At which biaxial strain in the (0001) plane does SnPbSeS (R3m) have a volume per atom of 25.51 Å³, within 0.05 Å³? To be answered by PBEsol calculations in VASP. Runs are available only at -2, -1, 0, +1 and +2 %.

Initial setting +2 %, result 26.43 Å³. Because stretching a crystal usually gives it more volume, a value that is too high calls for a step toward 0 %. Run at 0 %: 25.98 Å³. A line through the last two results gives about -2.1 %. Nearest setting is -2 %, result 25.50 Å³. This is within the tolerance around the target of 25.51 Å³, so the search ends here after three runs.